# Volume per atom of Nb (bcc) and the pressure required for a given value

This entry determines, by calculations with SCAN in GPAW, the pressure that brings the volume per atom of Nb (bcc) to 17.439 Å³ within 0.030 Å³. The available runs are limited to the settings 0, 2, 4 and 6 GPa.

At 0 GPa, the starting point, the result is 17.813 Å³. It is known that pressure lowers the volume per atom. With the current value too high, the appropriate next setting is therefore 4 GPa, giving 17.422 Å³.

That result lies within the tolerance, and the search is complete. The runs, interpolated, put exactly 17.439 Å³ at a setting of about 3.83 GPa.